We search 11 crystals that contain tungsten for a density of states near the Fermi level of 0.39 states/eV per atom within 0.01 states/eV per atom. The density of states near the Fermi level of each candidate is calculated separately with LDA in SIESTA 5.4.2. The crystal structures had been relaxed beforehand with a different method, PBEsol. The table gives the known mean atomic mass for every candidate.

| candidate | structure | mean atomic mass (u) |
|---|---|---|
| W3SiC4 | P-43m | 78.46 |
| TaW | Cmm2 | 182.39 |
| MnFeW4B4 | P4/m | 88.94 |
| WGe2 | I4/mmm | 109.70 |
| WMo2 | Cmcm | 125.25 |
| Nb2WMo2 | R-3m | 112.31 |
| W2MoSi6 | C2/m | 70.24 |
| VWO5 | I4mm | 44.97 |
| Co3W3Si2GeSn | Pm | 97.58 |
| Ba2CuWO6 | Fm-3m | 61.80 |
| TiW6 | C2/m | 164.42 |

The choice of candidates is guided by earlier results for crystals that contain tungsten. In these, the density of states near the Fermi level is mostly higher when the mean atomic mass is higher. Starting with TiW6, the result is 0.49 states/eV per atom. This result is too high, so the next candidate should have a lower mean atomic mass. It is WMo2, with a mean atomic mass of 125.25 u, and gives 0.56 states/eV per atom. WMo2 does not follow the rule of thumb, as its result moved away from the target. Other factors besides the mean atomic mass play a role. Since the value is too high, W3SiC4 is taken next for its lower mean atomic mass of 78.46 u. The result is 0.51 states/eV per atom. Since the value is too high, VWO5 is taken next for its lower mean atomic mass of 44.97 u. The result is 0.30 states/eV per atom. Drawing a straight line through the last two results gives a mean atomic mass near 59.32 u. Ba2CuWO6, with a mean atomic mass of 61.80 u, is the nearest candidate left and yields 0.39 states/eV per atom. The crystal therefore meets the target. No further candidates were examined.